This entry records a search over strain along [111] under uniaxial stress for AsTe (rock salt). The target is a volume per atom of 26.064 Å³, within 0.006 Å³, and each run is a PBE+D3 calculation in CP2K 2026.2. The available runs cover 0, +0.8, +1.6 and +2.4 % and nothing in between.

I start at 0 % and get 25.933 Å³. With the value too low, I used what is known from physics: stretching a crystal usually gives it more volume. That pointed me to +0.8 %, and the run gave 25.967 Å³. From a straight line through the last two runs I expect the target near +3.08 %, so I go to +2.4 %, the closest available. The result is 26.062 Å³. That is close enough, so no further runs were needed.

For reference, here are all the runs from this entry, in the order they were made.

| strain (%) | volume per atom (Å³) |
|---|---|
| 0 | 25.933 |
| 0.8 | 25.967 |
| 2.4 | 26.062 |